Locating the biaxial strain in the (0001) plane at which Cd2HgSeS2 (P3m1) reached the desired mean nearest-neighbour distance

We sought the biaxial strain in the (0001) plane at which Cd2HgSeS2 (P3m1) had a mean nearest-neighbour distance of 2.5822 Å, within 0.0010 Å, and answered the question with optB86b-vdW in VASP. Calculations could be performed at -0.8, 0, +0.8 and +1.6 %, and at these settings alone.

The first run, at 0 %, gave 2.5785 Å. So far the result had been too low. It is known that stretching a crystal usually moves its atoms apart. The search therefore moved to +1.6 %, and this gave 2.5910 Å. A straight line through the last two runs reached the target at about +0.47 %. The nearest available setting was +0.8 %, which gave 2.5849 Å. The search ended without success. Between the neighbouring settings 0 % and +0.8 % the result crossed the target of 2.5822 Å, but both values lay outside the tolerance. The nearer of the two was +0.8 %, at 2.5849 Å, and a straight line between them gave about +0.46 % for the target.

The complete record of runs, in the order in which they were made, is given in the following table.

```json
[
  {"strain (%)": 0, "mean nearest-neighbour distance (Å)": 2.5785},
  {"strain (%)": 1.6, "mean nearest-neighbour distance (Å)": 2.5910},
  {"strain (%)": 0.8, "mean nearest-neighbour distance (Å)": 2.5849}
]
```